# Searching among crystals of space group R3 for a wanted Young's modulus

Here we search 14 crystals of space group R3 for one with a Young's modulus of 97.91 GPa, with a tolerance of 8.00 GPa. Each step is a PBE calculation in the unnamed code for a single candidate. Before we start, it helps to look at the mean nearest-neighbour distance of each candidate, which is known from earlier calculations.

| candidate | mean nearest-neighbour distance (Å) |
|---|---|
| NaLiTaNbO6 | 1.9797 |
| Al3InO6 | 1.9115 |
| Zr6CN3 | 2.2747 |
| Ga7Sb3P4 | 2.4522 |
| LaAl3O6 | 1.9443 |
| Li2TaAsO6 | 1.8959 |
| ScAl3O6 | 1.9000 |
| K3SI | 3.1795 |
| LaGaIn2O6 | 2.0932 |
| Li2TaSbO6 | 1.9810 |
| Ti2AlCuO6 | 1.9091 |
| LuScAlBiO6 | 2.0432 |
| Sc3Ga2InN6 | 2.0328 |
| Li2TaPO6 | 1.8049 |

Earlier results for crystals of space group R3 show that those with a larger mean nearest-neighbour distance mostly have a lower Young's modulus. We can use this to guide our choice.

The first candidate is LaGaIn2O6, and its Young's modulus comes out as 137.93 GPa.

Too high. The next candidate should have a larger mean nearest-neighbour distance, so we take Zr6CN3, at 2.2747 Å, and get 272.23 GPa.

This is a reminder that a rule of thumb can fail: Zr6CN3 took us further from the target. The mean nearest-neighbour distance is not the only factor, so we keep searching. To bring the value down toward the target, we try K3SI, with a larger mean nearest-neighbour distance of 3.1795 Å. The result is 13.08 GPa.

The result is below the target. Following the rule of thumb, we move to a smaller mean nearest-neighbour distance and choose Ga7Sb3P4 (2.4522 Å), which gives 98.10 GPa.

This crystal matches the target closely enough, and the search is complete.